The question was at which strain along [1-100] under uniaxial stress Sc2O3 (R3m) would have a uniaxial stress of -0.672 GPa, to within 0.100 GPa. Calculations with PBEsol in GPAW were used to answer it. The only settings at which runs could be carried out were -1, -0.5, +0.5 and +1 %.

A first run was made at +0.5 %. It gave 0.683 GPa. At this point the value was too high. From physics, more stretching needs more tensile stress. Following this, -1 % was run next and gave -1.377 GPa. From a straight line through the two most recent runs, the target lay at about -0.49 %. The next run was made at -0.5 %, the nearest available setting, and gave -0.680 GPa. With -0.680 GPa at -0.5 %, the target was met after three runs.